For CaF2 (fluorite), the share of F replaced by H is adjusted until the calculated volume per atom lies within 0.010 Å³ of 13.382 Å³. All runs use r2SCAN in VASP. The set of permitted settings is restricted to 0, 37.5, 50, 87.5 and 100 %.

At 0 % the calculation yields 13.497 Å³. An extreme setting was used first and gave a value above the target. The search is thus confined to the settings on the opposite side, of which 50 % is taken next. It yields 13.380 Å³.

With this result the target of 13.382 Å³ is reached within the tolerance, and the search stops. An interpolation between the runs puts the setting that gives exactly 13.382 Å³ near 49.1 %.